The task is to find the pressure at which SiO2 (rutile) has a mean nearest-neighbour distance of 1.7614 Å, within 0.0005 Å. The calculations are carried out with PBEsol in Quantum ESPRESSO. Calculations can only be run at the following settings: 0, 2, 4 and 8 GPa.

Starting at 0 GPa, we obtain 1.7663 Å. At this stage the value is too high. We know that pressure usually brings the atoms closer together, so we move to 2 GPa and obtain 1.7640 Å.

A linear estimate from the last two runs puts the target at about 4.3 GPa. The nearest setting we can use is 4 GPa, giving 1.7617 Å. The target of 1.7614 Å is met within the tolerance, and the search ends here.